Finding the pressure at which ScAlN2 (P3m1) reaches a target density

The question here is the pressure at which the density of ScAlN2 (P3m1) comes to 3.49 g/cm³, within 0.01 g/cm³. It is answered by calculations with PBE in Quantum ESPRESSO. Calculations can be done at 0, 3, 6 and 9 GPa and at no other setting.

A first calculation at 0 GPa yields 3.30 g/cm³. It is known that pressure raises the density. With the current value too low, the search continues at 3 GPa, which yields 3.37 g/cm³. A linear estimate from the last two runs puts the target at about 8.1 GPa. The nearest available setting, 9 GPa, gives 3.49 g/cm³. This agrees with 3.49 g/cm³ to within the tolerance, and the search is complete.